Using PBE in VASP, we search for the strain along [001] under uniaxial stress at which the mean nearest-neighbour distance of AgMo (Cmmm) equals 2.667 Å, give or take 0.001 Å. Calculations are available only at -1, 0, +1 and +2 %, so the answer has to be one of these settings.

The search opens with a run at 0 %, which gives 2.663 Å. The value is below the target. With only one point we cannot tell the direction, so we try +1 % as well, which gives 2.660 Å. The linear estimate from the last two runs is about -1.3 %. The nearest setting we can use is -1 %, giving 2.667 Å. That is close enough to 2.667 Å, and the search stops after three runs.